Which of 11 crystals that contain gallium has a mean nearest-neighbour distance of 2.1918 Å, within 0.0300 Å? We answer this by calculating one candidate at a time with PBE in VASP.

The table below lists the mean atomic mass of each candidate, which is already known.

```
candidate      structure  mean atomic mass (u)
ScAlGa4In2O12         P1                 38.62
Sc2GaInO6            R32                 37.04
GaSbSe3             Immm                 85.68
Ga2CuAgSe4           I-4                 78.34
GaIn2Sb2As          Imm2                102.97
Ga2Ni3Ag3           Pmmm                 79.89
Al3GaS6               R3                 34.30
V6GaPb              Pm-3                 72.82
VGaO4              I-4m2                 30.78
Al3Ga3Sb3As2P       P31c                 69.68
Ga3As2N               Cm                 62.17
```

To guide the choice, we rely on a trend seen in earlier results for crystals that contain gallium: where the mean atomic mass is higher, the mean nearest-neighbour distance is mostly larger as well. We start with ScAlGa4In2O12 and obtain a mean nearest-neighbour distance of 1.9368 Å. Too low. The next candidate should have a higher mean atomic mass, so we take Ga3As2N, whose mean atomic mass is 62.17 u. Result: 2.1881 Å. This is within tolerance: Ga3As2N, with 2.1881 Å (target 2.1918 Å, two runs in total).